# Tuning the density of Ni4Pd (R-3m) by share of Pd replaced by Pt

For Ni4Pd (R-3m), we look for the share of Pd replaced by Pt that gives a density of 9.609 g/cm³ within 0.100 g/cm³, using EAM calculations in LAMMPS 22 Jul 2025. Runs are possible only at 0, 33.3, 66.7 and 100 %, and the search therefore stays within this set.

We start at 66.7 % and obtain 11.360 g/cm³. Too high. A single run gives no direction, so we add a run at 100 %, which yields 12.276 g/cm³. The last two runs define a line that meets the target at roughly 3 %. We take the nearest setting, 0 %, and get 9.551 g/cm³. The value falls within the tolerance. We stop the search.